**A target elastic constant C11 among crystals of space group P4/mmm that contain nitrogen**

Which of 14 crystals of space group P4/mmm that contain nitrogen has an elastic constant C11 of 289 GPa? A deviation of up to 10 GPa is accepted. The elastic constant C11 is computed with PET-OMat-S in UPET 0.3.1, for one crystal after another.

The following table lists the formation energy of each candidate. These values come from earlier calculations.

```
candidate  formation energy (eV/atom)
Mg6Zn2AlN                       0.182
Li5MoP2N                       -0.514
Mg6Zn2GaN                       0.053
HfNbN2                         -1.373
BaNa2NCl                       -0.781
Mn6Cd2CN                       -0.057
Mg6Zn2BN                       -0.042
Mg2Mn2N                        -0.004
ScAlN2                         -1.442
ZrTiCr2N4                      -1.059
BaNa2BrN                       -0.700
TaMn6PtN2                      -0.311
Ca6AsPN2                       -1.078
LaHfN2                         -1.277
```

The choice of candidates is guided by earlier results for crystals of space group P4/mmm that contain nitrogen. In these, the elastic constant C11 is mostly lower when the formation energy is higher.

Candidate one is Mg6Zn2AlN. It yields 83 GPa.

The value falls short of the target. A crystal with a lower formation energy is chosen next: BaNa2BrN, at -0.700 eV/atom. It gives 54 GPa.

For BaNa2BrN, the value went the wrong way. The formation energy alone does not determine the result. The search goes on. Since the value is too low, the next crystal needs a lower formation energy. ScAlN2 has a formation energy of -1.442 eV/atom. Its calculated value is 454 GPa.

Fitting a straight line to the last two results gives a formation energy of about -1.136 eV/atom. Of the candidates left, Ca6AsPN2 is closest, with -1.078 eV/atom. It yields 143 GPa.

A straight line through the last two results puts the target at a formation energy of about -1.249 eV/atom. Among the remaining candidates, LaHfN2 comes nearest, at -1.277 eV/atom. It gives 283 GPa.

This is the crystal the search was looking for. It was found after five runs.